The question is which of 10 films with (11-20) faces that contain platinum has a surface energy of 2.26 J/m², within 0.05 J/m². The surface energy is calculated for one candidate at a time with PBEsol in the unnamed code. Earlier calculations provide the mean nearest-neighbour distance for all candidates. These values are collected below.

```
candidate          crystal structure    film  mean nearest-neighbour distance (Å)
BaZnGaPt(11-20)                  R3m   6.6 Å                                2.671
MnFeNiPt(11-20)                  R3m   5.3 Å                                2.434
Mg2PtSn(11-20)              P6_3/mmc  11.5 Å                                2.679
Ti2Pt2SiGe(11-20)                R3m   4.2 Å                                2.431
Sc4GaPt3(11-20)                 R-3m   9.3 Å                                2.708
SrZnGaPt(11-20)                  R3m   6.5 Å                                2.632
CoPt(11-20)                  WC type   8.0 Å                                2.465
YGaPt2(11-20)               P6_3/mmc  10.8 Å                                2.647
Al4CuPt(11-20)                  R-3m   6.2 Å                                2.464
Ni4PdPt2(11-20)                  R3m   5.3 Å                                2.426
```

The selection relies on a trend found earlier for films with (11-20) faces that contain platinum: a larger mean nearest-neighbour distance mostly accompanies a lower surface energy.

1. Al4CuPt(11-20) is calculated first and gives 1.50 J/m².
2. Since the value is too low, the search moves to a smaller mean nearest-neighbour distance and takes Ti2Pt2SiGe(11-20) (2.431 Å), which yields 2.09 J/m².
3. Being below the target, the result points to a crystal with a smaller mean nearest-neighbour distance. For Ni4PdPt2(11-20), with 2.426 Å, the calculation gives 2.29 J/m².

The crystal sought has thereby been found, after three runs in total.